Among 10 crystals that contain antimony, the target is an effective electron mass of 0.333 mₑ to within 0.040 mₑ. Calculations use PBE in the unnamed code and treat one candidate at a time.

Earlier calculations already provide the band gap for each candidate. These values are:

```
candidate,band gap (eV)
Al4SbAs2P (R3m),0.55
Mg4Sb2O9 (P-3c1),2.71
Al4In4SbAs3P4 (R3m),0.68
Li2TaSbO6 (R-3),2.94
TaNbSbAsO10 (Amm2),2.45
Ti4Co4SbAs3 (P-43m),1.20
AlInSbP (Cm),0.42
KSbSe2 (P2/c),1.15
Al6Sb3As2P (Cm),0.38
Ca2TaSbO6 (I4/m),1.72
```

Earlier results for crystals that contain antimony show that those with a larger band gap mostly have a larger effective electron mass. This guides the choice of candidates.

For Ti4Co4SbAs3, the first candidate, the effective electron mass comes out at 3.127 mₑ. That is too high, so a crystal with a smaller band gap comes next: Al6Sb3As2P, with a band gap of 0.38 eV. It gives 0.106 mₑ. A straight line through the last two results puts the target at a band gap of about 0.44 eV. Of the remaining crystals, AlInSbP comes nearest (0.42 eV) and gives 0.062 mₑ. For AlInSbP, the rule of thumb fails: the result moved away from the target. The band gap alone does not settle the matter, so the search goes on. To bring the value up, Al4SbAs2P is chosen for its larger band gap of 0.55 eV. It yields 0.342 mₑ. With this result the crystal in question is found, after four runs.